**Crystals that contain oxygen: selection by density**

Question: which of 17 crystals that contain oxygen has a density of 7.002 g/cm³, within 0.200 g/cm³? The density is calculated with MACE-MPA-0 in MACE, one candidate at a time.

Known beforehand is the mean atomic mass of every candidate:

| candidate | mean atomic mass (u) |
|---|---|
| SrAl2Cu2O6 (I4/mcm) | 33 |
| HfSi2GeO8 (P2_1) | 36 |
| CO2 (P4_12_12) | 15 |
| Al3Cu2AgO6 (C2/m) | 34 |
| IrO2 (P4_2/mnm) | 75 |
| SrCaSn2O6 (Pmm2) | 46 |
| NaHfTiBiO6 (F-43m) | 55 |
| YGaO3 (R3c) | 41 |
| In2CdSnO6 (P-6m2) | 56 |
| PdO2 (rutile) | 46 |
| CaWO4 (I4_1/a) | 48 |
| Ca2Cr2O5 (P4/mmm) | 29 |
| TiAlRuBiO6 (R3) | 48 |
| HfHgO3 (R32) | 85 |
| NaRu2BiO6 (R3) | 53 |
| Ca3HfTi2O9 (P-3m1) | 36 |
| Mg3CuO4 (Pm-3m) | 25 |

In earlier results for crystals that contain oxygen, mean atomic masses and densities mostly rise together. A higher mean atomic mass thus suggests a higher density.

1. Ca3HfTi2O9 is calculated first and gives 4.753 g/cm³.
2. To raise the result, the next crystal has a higher mean atomic mass: NaHfTiBiO6, 55 u, giving 7.175 g/cm³.

This crystal meets the target 7.002 g/cm³, and the search ends.